## Finding a crystal with a given longitudinal speed of sound among crystals of space group P-3m1 that contain platinum

Among 11 crystals of space group P-3m1 that contain platinum, I searched for one whose longitudinal speed of sound is 4.58 km/s to within 0.09 km/s. Each candidate was calculated separately with MACE-MPA-0 in MACE 0.3.16.

I start from the volume per atom of the candidates, which earlier calculations have already determined. The values are listed below.

```
candidate	volume per atom (Å³)
PtSn3Te8	29.82
Fe3Co2Pt	12.61
Pt3SnTe8	27.03
CrPtSb2	20.80
Au2PtSnO4	15.26
PdPtTe2	22.53
Cu2Pt3	15.36
PtRu5	14.30
NiCu3Pt2	13.38
TiAl3Pt2	15.61
Cu5Pt	12.87
```

Earlier results for crystals of space group P-3m1 that contain platinum link the two properties: a larger volume per atom mostly means a lower longitudinal speed of sound. I pick the candidate accordingly.

I started with PtSn3Te8 and obtained 2.65 km/s.

The result is below the target. Next came CrPtSb2, with a smaller volume per atom of 20.80 Å³, which gave 3.67 km/s.

The two latest results, joined by a straight line, point to a volume per atom of roughly 12.75 Å³. I chose Cu5Pt, whose volume per atom of 12.87 Å³ is closest, and got 4.57 km/s.

That matches the target of 4.58 km/s within the tolerance, so this is the crystal I was after.